This search looks for the pressure giving MgSn5O6 (Pm) a density of 6.356 g/cm³, with a tolerance of 0.050 g/cm³. Each run is a PBE+D3(BJ) calculation in GPAW. Runs can only be done at 0, 2.5, 5 and 7.5 GPa. Nothing in between is available.

A first calculation at 0 GPa comes out at 5.480 g/cm³.

Because pressure raises the density, and the current value is too low, 2.5 GPa is the setting to try next. It gives 5.884 g/cm³.

A straight line through the last two runs reaches the target at about 5.4 GPa. The nearest setting available is 5 GPa, which gives 6.192 g/cm³.

The last two runs, joined by a straight line, point to roughly 6.3 GPa. Running at 7.5 GPa, the nearest available, gives 6.451 g/cm³.

Neither 5 GPa nor 7.5 GPa is close enough, although 6.356 g/cm³ lies between their results and no setting exists in between. The nearer of the two is 7.5 GPa, at 6.451 g/cm³. A linear estimate gives roughly 6.6 GPa for the target.